We look for the share of Al replaced by Sc that brings the volume per atom of AlN (zinc blende) to 12.3 Å³, allowing a deviation of 0.2 Å³. Each run uses WC in SIESTA 5.4.2. Only the settings 0, 25, 50, 75 and 100 % are available for the runs, so the answer has to be one of these.

The first run, at 100 %, gives 14.3 Å³.
Next comes 50 %, which gives 12.4 Å³. It is chosen because the first run, made at the extreme setting, gave a value that was too high, so only settings on the opposite side are left to try.
No more runs are needed, since this result is within the tolerance of the target.